The goal is to find the strain along [100] under uniaxial stress at which the volume per atom of Ge5Pb (C2/m) comes to 27.1 Å³, give or take 0.1 Å³. The tool for this is PBE, run in Quantum ESPRESSO. The calculations could be run only at -1.5, 0, +1.5 and +3 %.

The first run, at 0 %, gives 26.7 Å³.

A known effect guides the next step: stretching a crystal usually gives it more volume. The value so far is too low. So the search moves to +1.5 %. That run gives 26.9 Å³.

Drawing a straight line through the last two results points to about +3.0 %. The closest setting we can use is +3 %. It gives 27.1 Å³.

This result is close enough to the target of 27.1 Å³. The search is over after three runs.